At which pressure does the lattice parameter c of HfSi2N4 (Cc) reach 5.674 Å, within 0.002 Å? SevenNet-0+D3(BJ) calculations in SevenNet answer this. No setting other than 0, 2, 4 and 6 GPa can be run.

Starting at 2 GPa, the value is 5.670 Å. It is known that pressure usually shortens the lattice parameters. The value so far is too low, so the search continues with 0 GPa, which yields 5.682 Å. Between 0 GPa and 2 GPa the result crosses 5.674 Å, yet neither setting falls within tolerance. The nearer of the two is 2 GPa, giving 5.670 Å. Interpolating linearly between them gives about 1.3 GPa for the target.